To find the biaxial strain in the (001) plane at which Yb2SO (P4/mmm) has a minimum direct gap of 2.189 eV (within 0.008 eV), I did a series of PBE runs with VASP 6.6.1. The set-up only allows runs at -2, -1, 0, +1 and +2 %, so I can't check any intermediate values.

To begin with I did a run at 0 % and got 2.142 eV. That is below the target. To see which way the value moves, a second run was needed, and at -1 % it gave 2.085 eV.

A linear estimate from the last two points puts the target at roughly +0.8 %, so the next run was at +1 %, the closest available setting, giving 2.166 eV. Fitting a straight line to the last two runs points to about +1.6 %. The run at +2 %, as close to that as the settings allow, gave 2.185 eV. That falls within the tolerance, so no further runs were needed.